### Hunting for a particular density among crystals that contain iridium

Calculations with PBE in VASP, made one candidate at a time, are used to find which of 14 crystals that contain iridium reaches a density of 12.51 g/cm³, within 0.50 g/cm³.

What we do know beforehand is the mean atomic mass of every candidate, as follows.

```
candidate     structure  mean atomic mass (u)
CrIr3        Cu3Au type                   157
Al3CoPtIr          P4mm                    88
La2Pd3IrSi4        P4mm                    90
La2Pd3IrGe4        P4mm                   108
IrSi              P2_13                   110
TiIr          CsCl type                   120
Fe3Ir3AsP2           Pm                    98
NiIrSi2          Pmc2_1                    77
In6IrSi2O8        Fm-3m                    63
CoNiIrSi6          Imm2                    53
FePdIr6          P4/mmm                   164
FeNi2Ir            Pmm2                    91
PtRhIr2            P4mm                   171
RhIr2         CdI2 type                   162
```

For crystals that contain iridium, past results indicate that the mean atomic mass and the density tend to rise together. A higher mean atomic mass therefore points to a higher density, which informs the next choice. Beginning with RhIr2, we obtain a density of 18.80 g/cm³. Since the value is above the target, a crystal with a lower mean atomic mass comes next. IrSi, whose mean atomic mass is 110 u, yields 13.49 g/cm³. From the last two results, the linear estimate is a mean atomic mass of about 100 u. Fe3Ir3AsP2 comes nearest among those not yet tried, with 98 u, and gives 12.21 g/cm³. That settles it: this is the crystal that meets the target of 12.51 g/cm³.